We search 11 crystals of space group Cm for a band gap of 1.527 eV, within 0.200 eV, running PBE0@PBE in GPAW 26.7.0 for one candidate at a time. All structures used here come from a prior relaxation with PBE.

The table below gives the known mean atomic mass of every candidate.

| candidate | mean atomic mass (u) |
|---|---|
| Ga5AsP4 | 55 |
| Zn3Ga2GeO8 | 38 |
| MgZn6O7 | 38 |
| NaLi3Ta2Nb2O12 | 39 |
| MgZn2CdTe4 | 97 |
| Cs4Te5Se | 125 |
| Hf2SiGeO8 | 49 |
| Al3GaIn2Sb6 | 93 |
| AlGaCd3SnO8 | 49 |
| Na2LiC3N3O3 | 15 |
| CaZn5O6 | 39 |

For crystals of space group Cm, earlier results show that the band gap is mostly smaller where the mean atomic mass is higher. We let this guide the search. The first candidate is Hf2SiGeO8, with a band gap of 6.812 eV. The value is above the target. A higher mean atomic mass is therefore sought, and Cs4Te5Se (125 u) is calculated next, giving 1.650 eV. The result is close enough to 1.527 eV, so we have found the crystal we were after.